The task is to determine the biaxial strain in the (001) plane that brings the band gap of Ba3ZrSn2O9 (Cmmm) to 2.245 eV within 0.020 eV. All runs use PBE in VASP. Calculations can be carried out for -2.25, -1.5, -0.75 and 0 % only, and at no other setting.

Run 1 at 0 %: 1.824 eV. Result of the first run, made at an extreme setting: too low. This leaves settings on one side only. -1.5 % is run next and gives 2.102 eV.

From a straight line through the two latest results, the target falls at roughly -2.27 %. The closest available setting is -2.25 %. It yields 2.244 eV. This satisfies the tolerance, so no further runs are needed. Total: three runs.